Crystals that contain indium screened for a given maximum zone-centre phonon frequency without LO shift

Calculations with LDA in SIESTA were made, one candidate at a time, to find which of 16 crystals that contain indium had a maximum zone-centre phonon frequency without LO shift of 276 cm⁻¹ within 20 cm⁻¹. The candidates, with their mean nearest-neighbour distance from earlier calculations, were as follows.

| candidate | structure | mean nearest-neighbour distance (Å) |
|---|---|---|
| GaInAsN | P3m1 | 2.12 |
| ZnIn2O4 | spinel | 2.05 |
| In4Pt | Im-3m | 2.70 |
| In2BiAs | P-4m2 | 2.72 |
| InAuPd2 | P4/mmm | 2.80 |
| In2SeS | P3m1 | 2.58 |
| InCu2Au | P4/mmm | 2.70 |
| InSbTe2S | R3m | 2.86 |
| InSb | zinc blende | 2.81 |
| AlInAsP | Pmm2 | 2.44 |
| InAg3 | Cu3Au type | 2.91 |
| GaIn3 | Cmmm | 3.02 |
| In2NiSn | Heusler | 2.97 |
| InPbTe | R-3m | 2.87 |
| In2O | Pn-3m | 2.17 |
| InN | zinc blende | 2.15 |

The choice was guided by earlier results for crystals that contain indium, in which a larger mean nearest-neighbour distance mostly went with a lower maximum zone-centre phonon frequency without LO shift. The first candidate was In4Pt, with a maximum zone-centre phonon frequency without LO shift of 213 cm⁻¹. The result was too low. Next came In2SeS, with a smaller mean nearest-neighbour distance of 2.58 Å, which gave 284 cm⁻¹. This crystal met the target within the tolerance, so the search ended here.